I am looking for the biaxial strain in the (110) plane at which the volume per atom of Fe (I4/mmm) comes to 9.940 Å³ (within 0.020 Å³), using PBEsol in GPAW. My runs are restricted to -3.6, -2.4, -1.2 and 0 %.

At 0 % I get 10.342 Å³. The value so far was too high. Since stretching a crystal usually gives it more volume, I moved to -1.2 %, on the side this points to, and obtained 10.212 Å³.

From a straight line through the two most recent points, the target should be near -3.7 %. Running at -3.6 %, the closest available setting, gives 9.931 Å³. The run at -3.6 % gives 9.931 Å³, which meets the target. I needed three runs.